This record follows a search through 12 crystals that contain selenium for an effective hole mass of 0.503 mₑ, within 0.020 mₑ. Each candidate is calculated in turn with rSCAN, using GPAW. The atomic positions and cell shapes were taken from a prior relaxation with r2SCAN. The table below lists the band gap of each candidate, taken from earlier calculations.

| candidate | band gap (eV) |
|---|---|
| Al2CuAsSe2 (I-4m2) | 1.128 |
| Al2CuPSe2 (I-4m2) | 1.324 |
| LiScSe2 (I4_1/amd) | 1.249 |
| ZnIn2Te2Se2 (Fmm2) | 0.804 |
| Al4Cu2AsPSe4 (C222) | 1.215 |
| NbCu3Se2S2 (Cmm2) | 1.611 |
| Zn7HgTe7Se (Pm) | 0.982 |
| Ga2CdSe4 (I-4) | 1.925 |
| Zn6TeSe3S2 (Pm) | 1.449 |
| Cs3AuSe (P6_3/mmc) | 2.027 |
| Mg2ZnCdSe4 (Cm) | 1.961 |
| Al2GeSe (I-42d) | 1.528 |

In earlier results for crystals that contain selenium, the effective hole mass was mostly larger when the band gap was larger. The next candidate is chosen with this in mind.

1. Starting with Cs3AuSe, we obtain 3.083 mₑ.
2. The result lies above the target, so the search moves to a smaller band gap. ZnIn2Te2Se2, at 0.804 eV, gives 0.253 mₑ.
3. A straight line through the last two results puts the target at a band gap of about 0.912 eV. Of the remaining candidates, Zn7HgTe7Se comes nearest (0.982 eV), and it gives 0.270 mₑ.
4. The value lies below the target. The next candidate, Al2CuAsSe2, has a larger band gap of 1.128 eV and yields 0.440 mₑ.
5. A linear estimate from the last two results points to a band gap of about 1.182 eV. The closest candidate left is Al4Cu2AsPSe4, at 1.215 eV. It gives 0.493 mₑ.

The search therefore ends with this crystal.